The question is which of 10 crystals that contain tantalum has an effective electron mass of 0.42 mₑ, to within 0.04 mₑ. The effective electron mass is calculated for one candidate at a time with VASP 6.6.1 at the LDA level. The crystal structures had previously been relaxed with PBEsol. The table below lists the band gap of each candidate, taken from calculations carried out previously.

| candidate | band gap (eV) |
|---|---|
| LaTaO4 (Pmn2_1) | 3.831 |
| LaLuTa2O8 (C2) | 3.838 |
| Ta2CdO6 (P4_2/mnm) | 2.675 |
| Ba2YTaO6 (P4/mmm) | 2.411 |
| YTaO4 (Pmn2_1) | 4.328 |
| TaNbO5 (Pmn2_1) | 2.018 |
| LuTaO4 (Pnc2) | 3.609 |
| Ta2Zn2O7 (Fd-3m) | 1.556 |
| TaSbO5 (Amm2) | 1.171 |
| LaYTa2O8 (P2) | 3.841 |

Which candidate to try is decided with reference to crystals that contain tantalum, for which earlier work shows that a larger band gap is mostly accompanied by a larger effective electron mass.

First in line is LaLuTa2O8, with a calculated effective electron mass of 1.41 mₑ.

To lower the result, a candidate with a smaller band gap is needed, and Ta2Zn2O7 (1.556 eV) is calculated next, giving 0.27 mₑ.

Joining the last two results by a straight line suggests a band gap near 1.856 eV. Among those left, TaNbO5 (2.018 eV) is the nearest and gives 0.52 mₑ.

With three runs completed, the search has to be left unresolved. Its guiding rule and the results to date would place the band gap of the wanted crystal between 1.556 eV and 2.018 eV, a window that none of the candidates not yet tried occupies. The nearest approach was TaNbO5's 0.52 mₑ.